The aim is to find the pressure that brings the maximum zone-centre phonon frequency without LO shift of TaSi (P6_3/mmc) to 481.9 cm⁻¹, within a tolerance of 0.8 cm⁻¹. The calculations are carried out with LDA in VASP. Only the settings 0, 1.5, 3 and 4.5 GPa were available for the calculations.

A first calculation was made at 1.5 GPa. It gave 477.0 cm⁻¹. As the value is too low and the direction is not yet known, a second point was calculated at 3 GPa. The result was 482.4 cm⁻¹. This result falls within the accepted tolerance around the target of 481.9 cm⁻¹. No further setting was tested.